The task is to pick out, among 16 crystals of space group I4/mmm, one with an elastic constant C33 of 48 GPa, within 10 GPa. Each candidate is calculated in turn with PET-OMat-S in UPET 0.3.1.

What earlier calculations tell us about the volume per atom of the candidates is summarised in this table.

```
candidate,volume per atom (Å³)
CoAgSn,17.207
ThAl8Pd4,16.696
Mn2Ni,11.318
CsTi2P2,27.111
Al3Mo,15.193
WGe2,15.446
BaCrSb2,31.186
CdPb2Te2Se,32.382
NiAgRu2,13.925
InNi3,12.979
TaAl2Pt,15.945
TiAl2Co2,13.421
Al2CoNi5,11.261
TaBe12,8.640
HfMo2Si2,16.365
NbSi2,14.880
```

Past results for crystals of space group I4/mmm suggest that a larger volume per atom mostly comes with a lower elastic constant C33. The search leans on that tendency when picking candidates.

First in line is Al3Mo, with a calculated elastic constant C33 of 246 GPa. Since the value is above the target, the search moves to a crystal with a larger volume per atom, namely CsTi2P2 (27.111 Å³), which gives 47 GPa. That falls inside the tolerance, so this is the crystal the search set out to find.